The task is to find, among 11 crystals that contain sulfur, a crystal with a volume per atom of 16.88 Å³, to within 0.40 Å³. Each candidate is calculated separately with PBEsol in GPAW. The mean atomic mass is already known for every candidate. It is listed below.

| candidate | structure | mean atomic mass (u) |
|---|---|---|
| Cr4AlCuS8 | F-43m | 40 |
| Na2Ag2TeS | P4mm | 70 |
| TiSn3TeSe3S4 | R3m | 75 |
| Cd6TeSe4S | P3m1 | 96 |
| In2BiSbSe2S2 | Cm | 98 |
| SnPbS4 | I-4 | 76 |
| Ti3Pb2S2 | R-3m | 89 |
| BaAlS2F | P4/mmm | 49 |
| LiCuBi2S6 | R3 | 68 |
| NiSbS | P2_13 | 71 |
| Ge2SnS3 | Cm | 60 |

We can make use of earlier results for crystals that contain sulfur. In those, the mean atomic mass and the volume per atom mostly rise together, so a higher mean atomic mass points to a larger volume per atom.

Our first calculation is for LiCuBi2S6. The volume per atom is 21.08 Å³. The value is above the target. We therefore choose Cr4AlCuS8, which has a lower mean atomic mass of 40 u, and obtain 16.95 Å³. This crystal meets the target of 16.88 Å³. The search took two runs.